Adjusting the biaxial strain in the (100) plane to set the mean nearest-neighbour distance of Y2GaInN4 (P-42m)

To determine at which biaxial strain in the (100) plane the mean nearest-neighbour distance of Y2GaInN4 (P-42m) comes to 2.115 Å (within 0.001 Å), we performed a series of PBE calculations with Quantum ESPRESSO. Runs can be carried out only at -1.5, -0.75, 0, +0.75 and +1.5 %, with no intermediate settings.

The first run, at 0 %, gives 2.112 Å. With the current value too low, the choice of the next setting follows from the fact that stretching a crystal usually moves its atoms apart. Accordingly, +0.75 % is calculated next and yields 2.115 Å. This value is within the tolerance, so the search ends after two runs.